This section traces a search for the biaxial strain in the (001) plane at which the density of Ag3SnP7 (P2_1/m) equals 4.743 g/cm³, within 0.010 g/cm³, based on r2SCAN calculations performed in VASP. Calculations are available only at the following settings: 0, +1, +2 and +3 %.

At 0 %, the initial run returns 4.971 g/cm³.

The current value is too high, and the physics offers a clear guide here: stretching a crystal usually lowers its density. Following this, the search turns to +1 %, where the value is 4.894 g/cm³.

A straight line through the last two runs reaches the target at about +3.0 %. The nearest available setting is +3 %, which gives 4.744 g/cm³.

This meets the target: at +3 %, the value is 4.744 g/cm³, close enough to 4.743 g/cm³. The search took three runs.